Which of 12 films with (100) faces that contain sulfur has a minimum direct gap of 2.40 eV, within 0.20 eV? The minimum direct gap is calculated with r2SCAN in VASP 6.6.1, one candidate at a time.

Each candidate's mean nearest-neighbour distance is available from earlier work, summarised here:

| candidate | crystal structure | film | mean nearest-neighbour distance (Å) |
|---|---|---|---|
| Ag3PS4(100) | Pmn2_1 | 7.5 Å | 2.2023 |
| BaTeS2(100) | P-42_1m | 7.2 Å | 2.6115 |
| ZrSiS(100) | P4/nmm | 7.0 Å | 2.5225 |
| ZrHfS4(100) | I-4m2 | 5.1 Å | 2.4149 |
| Li2SO4(100) | P2_1/c | 8.1 Å | 1.5951 |
| TlS(100) | I4/mcm | 11.5 Å | 2.7517 |
| Pb2SeS(100) | Pmn2_1 | 8.6 Å | 2.7981 |
| Zn5TeS4(100) | I-4m2 | 5.9 Å | 2.3178 |
| Pb4Te3S(100) | C2/m | 21.8 Å | 3.0017 |
| Zn2CdS3(100) | Cmc2_1 | 5.9 Å | 2.3057 |
| CsCSN(100) | Pnma | 4.1 Å | 1.7696 |
| ZrS2(100) | Pca2_1 | 9.6 Å | 2.4675 |

Previous results for films with (100) faces that contain sulfur point to a simple pattern. Where the mean nearest-neighbour distance is larger, the minimum direct gap is mostly smaller, and the search follows that.

For the first candidate, TlS(100), the calculated minimum direct gap is 1.49 eV.

Since the value falls short, we turn to ZrSiS(100), with a smaller mean nearest-neighbour distance of 2.5225 Å. The result is 0.18 eV.

Here the rule of thumb fails: ZrSiS(100) lands further from the target. Mean nearest-neighbour distance is clearly only part of the picture. The search continues. Since the value falls short, we turn to Ag3PS4(100), with a smaller mean nearest-neighbour distance of 2.2023 Å. The result is 2.49 eV.

This crystal fits the target, and the search ends here.